Setting strain along [100] under uniaxial stress so that Pt2Si (I4/mmm) has the wanted Fermi velocity

At which strain along [100] under uniaxial stress does the Fermi velocity of Pt2Si (I4/mmm) reach 10.09 ×10⁵ m/s, within 0.03 ×10⁵ m/s? We answer this with PBEsol calculations in Quantum ESPRESSO. We can only run the calculations at 0, +0.75, +1.5 and +2.25 %.

We start at 0 % and get 10.51 ×10⁵ m/s.
The value from the first run, made at the extreme setting, is too high. With only one direction left, we take +0.75 % next. The result is 10.32 ×10⁵ m/s.
Following a straight line through the two latest results, the target should lie near +1.66 %. The run at +1.5 %, the nearest setting, gives 10.10 ×10⁵ m/s.
The result matches the target within the tolerance, so we stop here.